### Which of the crystals that contain fluorine meets the minimum direct gap requirement

Out of 14 crystals that contain fluorine, one with a minimum direct gap of 4.613 eV is wanted, within 0.200 eV. The minimum direct gap of each candidate is calculated separately, with r2SCAN in the unnamed code.

Earlier calculations give the formation energy of each candidate, as listed below.

| candidate | structure | formation energy (eV/atom) |
|---|---|---|
| Ba2CuO2F | R-3m | -2.58 |
| RbSrCO3F | P-6m2 | -2.62 |
| TiZnF6 | R-3 | -3.29 |
| La2SbClF2 | P4mm | -3.01 |
| Mg3In2O5F2 | I4/mmm | -2.15 |
| Mg4ClF7 | Pm | -3.49 |
| K2TiF6 | P-3m1 | -3.53 |
| MnF2 | P4_2/mnm | -2.91 |
| CdF2 | fluorite | -2.49 |
| MgCdH3F | Amm2 | -0.81 |
| SrGeF6 | Fm-3m | -3.30 |
| CaMgBiF | P4/nmm | -1.93 |
| Li2ClF | P3m1 | -2.50 |
| In2SiF6 | Fm-3m | -2.73 |

Among crystals that contain fluorine, a higher formation energy has mostly gone together with a smaller minimum direct gap in earlier results, and the search uses this to choose the next candidate.

The first candidate is Ba2CuO2F, and its minimum direct gap comes out at 2.548 eV. Since the value is too low, the next choice is SrGeF6, with a lower formation energy of -3.30 eV/atom. The result is 7.292 eV. From the last two results, a straight line reaches the target at a formation energy of roughly -2.89 eV/atom. The remaining candidate closest to this is MnF2, at -2.91 eV/atom, and it gives 3.043 eV. A linear estimate from the last two results places the target near a formation energy of -3.05 eV/atom. The closest remaining candidate is La2SbClF2 (-3.01 eV/atom), which gives 0.490 eV. With La2SbClF2, the value moved away from the target despite the rule of thumb, so the formation energy is not the whole story. The search carries on from here. Since the value is too low, the next choice is TiZnF6, with a lower formation energy of -3.29 eV/atom. The result is 4.647 eV. With this result, the search for a crystal near 4.613 eV is complete.